**Matching a set minimum direct gap among crystals that contain germanium**

Using mTASK in VASP, candidates from 8 crystals that contain germanium are calculated one after another until one has a minimum direct gap of 4.2 eV, within 0.1 eV. Before these calculations, each structure was relaxed with r2SCAN.

Known mean atomic masses of the candidates:

```
candidate          mean atomic mass (u)
BeGeAs2 (I-42d)                      58
HfSi2GeO8 (Pm)                       36
Sc2Ge2O7 (C2/m)                      32
TiSi2GeO8 (Pm)                       25
ZrSi2GeO8 (Pm)                       29
CdGeP2 (P-4m2)                       62
CdGeAs2 (I-42d)                      84
Cu2HgGeS4 (I-42m)                    66
```

Earlier results for crystals that contain germanium show that those with a higher mean atomic mass mostly have a smaller minimum direct gap. This guides the choice here. The search starts with Cu2HgGeS4, which gives 0.8 eV. Too low, so next is Sc2Ge2O7, with its lower mean atomic mass (32 u). It comes out at 6.4 eV. Too high. Next comes BeGeAs2, with a higher mean atomic mass of 58 u, giving 1.9 eV. That is too low, so a crystal with a lower mean atomic mass is next: HfSi2GeO8, at 36 u. It gives 3.5 eV. Outcome: no match. The results and the search rule set a window for mean atomic mass from 32 u to 36 u. No untried candidate lies in the window. The closest result was 3.5 eV, for HfSi2GeO8.